Goal: an effective hole mass of 1.213 mₑ for WMoSe3S (P3m1), within 0.030 mₑ, by varying the biaxial strain in the (0001) plane. All runs use GFN1-xTB in tblite 0.8.0. The available settings are -2.25, -1.5, -0.75 and 0 %. Runs at other settings are not possible.

At 0 %, the first calculation gives 0.685 mₑ. The first run was made at an end of the range, and its value falls short of the target. This leaves settings on one side only, and −0.75 %, run next, gives 0.751 mₑ. The last step moved toward the target without reaching it. At −1.5 %, further on, the result is 0.846 mₑ. The direction was right but the step too short. Going further, to −2.25 %, gives 1.204 mₑ. This is within the tolerance, so the search ends.